A series of Stillinger-Weber calculations with LAMMPS was used to identify the strain along [100] under uniaxial stress at which the volume per atom of Cd3Hg3Se2S4 (Cm) comes to 25.92 Å³, within 0.02 Å³. Calculations are available only at the following settings: -1.6, -0.8, 0, +0.8 and +1.6 %.

The first run, at −1.6 %, gives 25.73 Å³.

It is known that stretching a crystal usually gives it more volume. As the value so far was too low, the search moved to 0 %, where the result was 25.92 Å³.

With the target of 25.92 Å³ reproduced within the tolerance, the search is complete.